For TaNbS4 (P-3m1), the question is which biaxial strain in the (0001) plane gives a strain normal to the plane of 0.52 %, to within 0.06 %. It is answered with r2SCAN+D3(BJ) calculations in VASP. The available settings are limited to -2, -1, +1 and +2 %.

The first run, at +1 %, gives −0.29 %. −1 % is chosen next because the value is too low and a crystal that is stretched in a plane usually gets thinner across it. It gives 0.27 %.

By a linear estimate the target lies at about −1.9 %. The nearest setting is −2 %, and it returns 0.52 %. The result is close enough to the target, and no further runs are needed.